For BaZrO3 (cubic perovskite), the shear strain between [110] and [001] giving a band gap of 3.53 eV (within 0.01 eV) is determined by a series of r2SCAN+D3(BJ)-ATM runs in the unnamed code. No settings other than 0, +1.5, +3 and +4.5 % were considered in the runs.

The first calculation, at 0 %, results in 3.75 eV. Since the value at the extreme setting was already too high, the search is limited to the settings on one side. +1.5 % is tried next and gives 3.68 eV. Linear estimation from the last two results gives about +4.7 %. At +4.5 %, the nearest setting available, 3.53 eV is obtained. With this, the tolerance is satisfied. In total, three runs were made.